**Ga3AlN4 (Pm): biaxial strain in the (001) plane required for a given minimum direct gap**

At which biaxial strain in the (001) plane does the minimum direct gap of Ga3AlN4 (Pm) come to 2.36 eV, within 0.01 eV? This is determined by calculations with PBE in VASP. Runs can only be made at the following settings: -2.25, -1.5, -0.75 and 0 %.

Run 1 at 0 %: 2.22 eV.
Setting -1.5 % was chosen next. The first run, at the end of the available range, had given a value below the target, which leaves only settings on one side. The run with -1.5 % gives 2.32 eV.
Fitting a straight line to the last two results puts the target near -2.10 %. A run at -2.25 %, the nearest available setting, yields 2.36 eV.
That meets the target of 2.36 eV within the set tolerance, so no further runs are needed.